### Screening crystals that contain potassium for a target minimum direct gap

This search looks for a minimum direct gap of 3.06 eV, within 0.10 eV, among 10 crystals that contain potassium. Each candidate is calculated in turn, using LDA (VWN) in FLEUR. Before these calculations, all structures had been relaxed with PBE.

For all candidates, the mean atomic mass is known in advance:

<table>
<tr><th>candidate</th><th>structure</th><th>mean atomic mass (u)</th></tr>
<tr><td>K3BrCl2</td><td>P-3m1</td><td>45</td></tr>
<tr><td>KScO2</td><td>R-3m</td><td>29</td></tr>
<tr><td>KBiS2</td><td>R-3m</td><td>78</td></tr>
<tr><td>KHfAsCl2</td><td>P-6m2</td><td>73</td></tr>
<tr><td>KYF4</td><td>R-3m</td><td>34</td></tr>
<tr><td>KNbO3</td><td>R3m</td><td>36</td></tr>
<tr><td>KAgIBr</td><td>R3m</td><td>88</td></tr>
<tr><td>K2BrCl</td><td>R-3m</td><td>48</td></tr>
<tr><td>KHgBr3</td><td>R3c</td><td>96</td></tr>
<tr><td>KCdF3</td><td>cubic perovskite</td><td>42</td></tr>
</table>

For crystals that contain potassium, earlier results link the two properties. Those with a higher mean atomic mass mostly have a smaller minimum direct gap. The next candidate is chosen on this basis.

First we calculate KHfAsCl2. The minimum direct gap is 0.97 eV. This is too low. So a crystal with a lower mean atomic mass is next: K3BrCl2, with 45 u. It gives 4.29 eV. A straight line through the last two results points to a mean atomic mass of about 55 u. So K2BrCl, with 48 u, is next. This gives 4.06 eV. After three runs, the search stopped without a hit. The expected range for the mean atomic mass is 48 u to 73 u. This follows from the results and the rule used to pick candidates. No untried candidate is inside this range. The best result was 4.06 eV, for K2BrCl.